Target for AlGa3In4N8 (Pm): a formation energy of -0.41 eV/atom, within 0.04 eV/atom. I vary the share of In replaced by Y and calculate each setting with PBE in VASP 6.6.1. I can only run the calculations at 0, 25, 50, 75 and 100 %.

First run at 50 %: -0.58 eV/atom. That is too low, and one run does not tell me which way to move, so I try 100 % next. It gives -0.96 eV/atom. From a straight line through the last two runs the target should lie at about 28 %. At 25 %, the closest I can use, I get -0.41 eV/atom. Close enough to -0.41 eV/atom. I stop the search after three runs.